It was to be determined at which pressure the volume per atom of NaLaSn2O6 (Fm-3m) comes to 13.10 Å³ within 0.03 Å³. Calculations were performed with VASP 6.6.1 at the r2SCAN level. Runs are available at 0, 2.5, 5 and 10 GPa only.

At 5 GPa, a value of 12.76 Å³ was obtained in the first run. A value that is too low has been obtained up to this point. Since pressure lowers the volume per atom, the setting 0 GPa is selected next, and the result is 13.11 Å³. The target of 13.10 Å³ is thus met within the tolerance, and the search is ended after two runs.